**Finding the share of Si replaced by Ge that gives Si (diamond) a desired Debye temperature**

Suppose we need the Debye temperature of Si (diamond) to be 558.1 K, within 10.0 K. Calculations with WC in SIESTA 5.4.2 tell us which share of Si replaced by Ge achieves this. Calculations are available only at the following settings: 0, 12.5, 50 and 75 %.

At 0 %, the first run gives 616.8 K. Starting at the limit of the range, the first run gave too high a value. The remaining settings all lie on one side of it. Of these, 12.5 % comes next. Its run gives 560.5 K. Since this agrees with 558.1 K within the tolerance, the search is complete after two runs.